Screening crystals of two elements by their bulk modulus

The target is a bulk modulus of 237 GPa, with a tolerance of 7 GPa. There are 9 crystals of two elements to choose from. We calculate them one at a time, with PET-OMat-S in UPET. We already know the volume per atom for every candidate from earlier calculations. Here they are.

| candidate | volume per atom (Å³) |
|---|---|
| Co3Re (Imm2) | 11.678 |
| ReO3 (ReO3 type) | 13.616 |
| LaZn (CsCl type) | 26.565 |
| ZnSe (zinc blende) | 23.636 |
| CoRu (Cm) | 12.268 |
| GaFe3 (Fm-3m) | 11.880 |
| Si3P4 (P6_3/m) | 21.776 |
| WN (WC type) | 10.363 |
| CrNi4 (I4/m) | 10.792 |

Here is a useful pattern from earlier results. Among crystals of two elements, the bulk modulus is mostly lower when the volume per atom is larger. This guides the search. We start with ZnSe. The calculation gives 56 GPa. The result is below what we want. We turn to ReO3, which has a smaller volume per atom of 13.616 Å³. Its calculation gives 234 GPa. ReO3 is the answer. It gives 234 GPa, which meets the target of 237 GPa. This took two runs.